Find the pressure for which the mean nearest-neighbour distance of BaAl2SnO6 (R32) is 1.983 Å, to within 0.001 Å. The mean nearest-neighbour distance comes from PBEsol calculations in VASP 6.6.1. The available settings are 0, 2.5, 5 and 7.5 GPa. There are no runs at any other setting.

First run, at 0 GPa: 2.002 Å. We know that pressure usually brings the atoms closer together. With the current value too high, that points to 2.5 GPa, and the run there gives 1.994 Å. A linear estimate from the last two runs gives about 5.9 GPa. The closest available setting is 5 GPa, and it gives 1.985 Å. Closer, but not there yet. Further in the same direction, at 7.5 GPa, we get 1.978 Å. So the target of 1.983 Å is bracketed by the neighbours 5 GPa and 7.5 GPa, yet both fall outside the tolerance. That ends the search with no setting found. 5 GPa is closest, giving 1.985 Å. On a straight line between the two, the target would sit at about 5.7 GPa.